**Determination of the biaxial strain in the (001) plane that yields a prescribed mean nearest-neighbour distance in Si2CN4 (Aea2)**

The aim is a mean nearest-neighbour distance of 1.5073 Å for Si2CN4 (Aea2), with a tolerance of 0.0010 Å. The required biaxial strain in the (001) plane is located by a series of PBE calculations in VASP 6.6.1. The settings considered here are restricted to 0, +1.2, +2.4 and +3.6 %.

Starting at 0 %, the calculation gives 1.5000 Å.

It is known that stretching a crystal usually moves its atoms apart. With the current value too low, the calculation was therefore repeated at +1.2 %, which yielded 1.5079 Å. This lies within the tolerance, and the search was concluded after two runs.